# Minimum direct gap of SiSn (P3m1) as a function of biaxial strain in the (0001) plane

Calculations with HSE06, performed in PySCF, are used to determine the biaxial strain in the (0001) plane at which SiSn (P3m1) attains a minimum direct gap of 0.88 eV, within 0.01 eV. The crystal structures were relaxed beforehand with PBE, a different method from the one used for these values. The admissible settings for a run are limited to -1.5, -1, -0.5 and 0 %.

A first calculation at 0 % gives a value of 0.80 eV. The value from the first run was too low, and that run already used an extreme setting. So the search can only go one way. -1 % comes next and gives 0.96 eV. The straight line through the two most recent points crosses the target at about -0.50 %. A run at -0.5 %, the nearest available setting, gives 0.88 eV. This satisfies the tolerance. In total the search comprised three runs.